The task: among 10 crystals with the half-Heusler structure, find one whose effective hole mass is 0.259 mₑ, within 0.040 mₑ. We run r2SCAN in GPAW for one crystal at a time. We already know the band gap of each candidate from earlier calculations:

| candidate | band gap (eV) |
|---|---|
| TiCoSb | 1.21 |
| HfCoBi | 1.15 |
| ZrCoBi | 1.15 |
| LiZnP | 1.59 |
| TiCoBi | 1.03 |
| ZrCoP | 1.45 |
| LiAgS | 0.68 |
| LiAlSn | 0.36 |
| TiFeTe | 1.29 |
| LuNiSb | 0.31 |

Earlier results give us a rule of thumb for crystals with the half-Heusler structure. When the band gap is larger, the effective hole mass is mostly larger too. This guides which candidate we try. First up is ZrCoBi, with an effective hole mass of 1.163 mₑ. That is too high. So next we pick a crystal with a smaller band gap: LiAlSn, at 0.36 eV. It gives 0.117 mₑ. This is too low, so we go to a crystal with a larger band gap. That is LiAgS, with 0.68 eV. Its result is 0.260 mₑ. It meets the target within the tolerance. We have found our crystal.